**Screening films that contain zirconium for a target electron affinity**

Among 8 films that contain zirconium, one with an electron affinity of 4.4 eV, within 0.1 eV, was sought. Candidates were calculated one after another with LDA, using GPAW.

Values of band gap from earlier calculations were available for all candidates and are given below.

| candidate | crystal structure | film | band gap (eV) |
|---|---|---|---|
| CaZrO3(11-20) | P3m1 | 5.3 Å | 3.46 |
| ZrSnS4(110) | Imma | 7.6 Å | 0.85 |
| ZrSiO4(110) | I4_1/amd | 4.6 Å | 4.00 |
| ZrHfO4(010) | Pmmn | 7.1 Å | 3.51 |
| LiZrSiP(100) | P4/nmm | 3.5 Å | 0.38 |
| ZrO2(100) | Pca2_1 | 7.8 Å | 3.50 |
| ZrPbS3(010) | Pnma | 3.7 Å | 2.01 |
| Cs2ZrF6(10-10) | P-3m1 | 10.7 Å | 6.84 |

Among films that contain zirconium, a larger band gap had mostly gone with a smaller electron affinity in earlier results. The choice was guided by this.

The search began with Cs2ZrF6(10-10), which gave 0.8 eV. The value lay below the target, so ZrPbS3(010), with a smaller band gap (2.01 eV), followed. It gave 4.3 eV. As this crystal met the target of 4.4 eV, it was taken as the result of the search.